The biaxial strain in the (010) plane at which CoNi4Si10 (Immm) reaches the wanted mean nearest-neighbour distance

Our aim was to tune the biaxial strain in the (010) plane until the mean nearest-neighbour distance of CoNi4Si10 (Immm) came within 0.0010 Å of 2.3132 Å. All runs were done in the unnamed plane-wave code with PBEsol. Our choice was restricted to the settings we could actually run, which were -1, 0, +1 and +2 %.

The first run, at -1 %, gives 2.2997 Å.

Since stretching a crystal usually moves its atoms apart and our value was too low, it made sense to try +1 % next. That run gave 2.3107 Å.

Since the last step helped but did not reach the target, we continued to +2 %, which gives 2.3171 Å.

The target of 2.3132 Å lies between the results for +1 % and +2 %, which are neighbouring settings, but neither result is within the tolerance. The closest one is +1 % with 2.3107 Å. A straight line between the two results would reach the target at about +1.4 %.